# Identifying a crystal with a specified formation energy among crystals of space group Cm that contain sulfur

A search was undertaken among 14 crystals of space group Cm that contain sulfur for a formation energy of -0.25 eV/atom, within 0.04 eV/atom. Candidates are treated individually, with PBEsol in VASP. The search can draw on the mean atomic mass, which is known for each candidate and listed below.

| candidate | mean atomic mass (u) |
|---|---|
| Cr2CuTe2S2 | 70 |
| Na2MgSnSe3S | 57 |
| ZnCd6S7 | 69 |
| ZnIn2Se3S | 81 |
| Zn3HgS4 | 66 |
| Co3Ni3Sn4Te2S2 | 82 |
| Zr4TeSe2S5 | 68 |
| Ge3Sn2Se2S3 | 71 |
| Ge4Te2SeS | 82 |
| Zn2Be2Te3S | 70 |
| CdFeSeS | 70 |
| Nb5TeSeS2 | 82 |
| BeCu2SiSeS3 | 42 |
| Ti5SeS3 | 46 |

For crystals of space group Cm that contain sulfur, a higher mean atomic mass has mostly been accompanied by a higher formation energy in earlier results. This relation is used to direct the search.

The first candidate is ZnIn2Se3S, whose formation energy comes out as -0.58 eV/atom.

As the value is too low, the search moved to a higher mean atomic mass, taking Co3Ni3Sn4Te2S2 (82 u). The outcome was -0.26 eV/atom.

This crystal is therefore the one sought, and the search is concluded after two runs.